I have 12 crystals that contain calcium to choose from and want one with a volume per atom of 13.25 Å³, within 1.00 Å³. The volume per atom is calculated with PET-OMat-S in UPET, candidate by candidate.

The mean atomic mass of each candidate is already known and is listed below.

```json
[
  {"candidate": "CsCaBr3", "structure": "cubic perovskite", "mean atomic mass (u)": 83},
  {"candidate": "CaCo2As2", "structure": "I4/mmm", "mean atomic mass (u)": 62},
  {"candidate": "CaBr2", "structure": "Pnnm", "mean atomic mass (u)": 67},
  {"candidate": "CaSc2GeO6", "structure": "Fm-3m", "mean atomic mass (u)": 30},
  {"candidate": "SrCaZrTiO6", "structure": "P4/n", "mean atomic mass (u)": 36},
  {"candidate": "Ba2SrCaLi4Bi4", "structure": "C2/m", "mean atomic mass (u)": 106},
  {"candidate": "Ca2Pb", "structure": "antifluorite", "mean atomic mass (u)": 96},
  {"candidate": "SrCa", "structure": "CsCl type", "mean atomic mass (u)": 64},
  {"candidate": "Ca3Gd2Mg3", "structure": "R-3m", "mean atomic mass (u)": 63},
  {"candidate": "CaZn2BiAs", "structure": "P3m1", "mean atomic mass (u)": 91},
  {"candidate": "CaGa2", "structure": "Imma", "mean atomic mass (u)": 60},
  {"candidate": "Ca2Li2SbAs", "structure": "P4mm", "mean atomic mass (u)": 48}
]
```

Within crystals that contain calcium, the earlier data show that a higher mean atomic mass usually means a larger volume per atom. This guides which crystal I look at next.

For CaBr2, the first crystal I calculate, the result is 34.45 Å³.

That is too high, so I turn to a crystal with a lower mean atomic mass: CaSc2GeO6, whose mean atomic mass is 30 u. It gives 13.64 Å³.

With this crystal I have found the one with 13.25 Å³, after two runs in all.